# Tuning the change in volume per atom of LiCuCl2 (R-3m) by varying the pressure

The aim was a change in volume per atom of -14.072 % for LiCuCl2 (R-3m), within 0.600 %, by varying the pressure. Calculations used r2SCAN in GPAW 26.7.0. Only 3, 6, 9 and 12 GPa are available as settings for the runs.

We started at 9 GPa. This gives -12.721 %.

Too high. The next run, at 6 GPa, shows which way to go: it gives -9.410 %.

The value moved away from the target. The next run, at 12 GPa on the other side, gives -15.504 %.

The search ended without a setting that meets the tolerance. The results for the neighbouring settings 9 GPa and 12 GPa bracket the target of -14.072 %, yet both miss it. 9 GPa comes closest, at -12.721 %. A linear fit between the two points crosses the target at about 10.5 GPa.